In this example we search for a value of the share of In replaced by Sc. At that value, the mean nearest-neighbour distance of In2O3 (Pbcn) should be 2.094 Å, give or take 0.004 Å. We use MACE-MPA-0 in MACE for every run. Keep in mind that only a few settings are available. They are 0, 25, 50, 75 and 100 %.

Our starting point is 50 %. There the calculation gives 2.106 Å.
The result is above the target. We do not yet know the direction to move. We try 100 % and get 2.080 Å.
Draw a straight line through the last two runs. It reaches the target at about 73 %. The nearest available setting is 75 %, which gives 2.094 Å.
This value lies within the tolerance. The search ends after three runs.